# Searching crystals that contain germanium for a set minimum direct gap

Of 10 crystals that contain germanium, we looked for one with a minimum direct gap of 4.21 eV to within 0.10 eV, calculating the minimum direct gap with r2SCAN in GPAW for one candidate at a time. Each candidate's mean nearest-neighbour distance, taken from earlier calculations, is given in the table.

| candidate | mean nearest-neighbour distance (Å) |
|---|---|
| TiPtGe (half-Heusler) | 2.57 |
| MgGeO3 (R-3c) | 1.79 |
| GeO2 (I4_1/amd) | 1.87 |
| CdGeN2 (I-42d) | 1.97 |
| GeO2 (Cc) | 1.75 |
| Ge2SnN4 (Pm) | 1.87 |
| KAgGeS3 (P2_1) | 2.41 |
| TiGe2S2O4 (P1) | 1.86 |
| Si5Ge11 (P3m1) | 2.42 |
| HfSiGePbO8 (P-1) | 1.87 |

We relied on a trend seen earlier for crystals that contain germanium, where those with a larger mean nearest-neighbour distance mostly had a smaller minimum direct gap.

1. First, GeO2 (I4_1/amd) was calculated and gave 3.74 eV.
2. The value fell short of the target, so we moved to a smaller mean nearest-neighbour distance and took GeO2 (Cc) (1.75 Å), which gave 4.17 eV.

This was the crystal being looked for, and the search ended there.